**Biaxial strain in the (001) plane as a route to a target minimum optical phonon frequency in Zr2SiGeS2 (P-4m2)**

At which biaxial strain in the (001) plane does the minimum optical phonon frequency of Zr2SiGeS2 (P-4m2) reach 125.4 cm⁻¹, within 0.6 cm⁻¹? Calculations with PBEsol in Quantum ESPRESSO answer this. The search is limited to the settings -1.6, -0.8, 0, +0.8 and +1.6 %, since runs are possible there and nowhere else.

The first setting is 0 %, and it gives 129.6 cm⁻¹. The result is too high, but a single run does not show the direction. The next run, at +1.6 %, gives 121.4 cm⁻¹. A straight line through the last two runs reaches the target at about +0.82 %. The nearest available setting is +0.8 %, which gives 125.7 cm⁻¹. This is within the tolerance. The search is complete.